## Screening crystals of space group R3m that contain carbon for their elastic constant C44

Using SevenNet-l3i5 in SevenNet 0.13.0, we calculate the elastic constant C44 of 14 crystals of space group R3m that contain carbon one by one until a value of 64.8 GPa, within 7.0 GPa, is found. The following table gives the formation energy for each candidate. All values come from earlier calculations.

| candidate | formation energy (eV/atom) |
|---|---|
| Zr5AlSiC3 | -0.7827 |
| Al2CO | -1.1495 |
| HfMoCN | -0.7587 |
| Ge4Sn5C | 0.2944 |
| NbSi7C8 | -0.1764 |
| HfWSiC | -0.4638 |
| NbWC | -0.2238 |
| TiTa3NbC5 | -0.6839 |
| TaNbSiC | -0.5746 |
| TiTaSiC | -0.7405 |
| HfVCN | -1.0788 |
| CrMoSiC | -0.1593 |
| Hf2TaNb2C5 | -0.7733 |
| TiZnSeC | 0.0192 |

For crystals of space group R3m that contain carbon, earlier results indicate that the elastic constant C44 is mostly lower where the formation energy is higher. The choice of candidates follows this trend. For Ge4Sn5C, the first candidate, the calculation yields 16.0 GPa. The result lies below the target, and we therefore turn to a crystal with a lower formation energy: TiZnSeC, whose formation energy is 0.0192 eV/atom. It gives 14.9 GPa. Contrary to the rule of thumb, TiZnSeC takes us further from the target. The formation energy evidently does not decide the matter alone, and we continue. Since the value is too low, we choose HfWSiC, which has a lower formation energy of -0.4638 eV/atom. The calculation yields 75.1 GPa. From a straight line through the two latest results, the target should be near a formation energy of -0.3812 eV/atom. The nearest candidate left is NbWC, at -0.2238 eV/atom, with a result of 62.3 GPa. Since the result falls within the tolerance, the search ends with this crystal.